### Finding the right strain along [100] under uniaxial stress for a chosen density in LiLaPbP2 (Pmmm)

For LiLaPbP2 (Pmmm), the aim is a density of 6.25 g/cm³, within 0.01 g/cm³. The question is what strain along [100] under uniaxial stress gets there, and PBE calculations in VASP 6.6.1 answer it. Here the choice is restricted: a run can be set up at -0.75, 0, +0.75 and +1.5 %, but nowhere else.

At +0.75 %, the starting point, the result is 6.18 g/cm³.

It is well established that stretching a crystal usually lowers its density. Given that the current value is too low, -0.75 % is the natural next choice, and it yields 6.25 g/cm³.

That meets the target within the tolerance, so no further runs are needed.